For MgZnF4 (Cmmm) we ask which strain along [010] under uniaxial stress gives a uniaxial stress of -1.4 GPa within 0.3 GPa. The answer comes from a series of PET-MAD-S 1.6 calculations carried out in UPET. The available settings are -1.6, -0.8, +0.8 and +1.6 %, and no others can be used for a run.

Our first calculation is at +0.8 %. It gives 1.4 GPa.

So far the result is too high. We know that more stretching needs more tensile stress, and this tells us which side to move to. The next setting is -0.8 %, and it gives -1.5 GPa. With this, we are within the tolerance of the target, and no further runs are needed.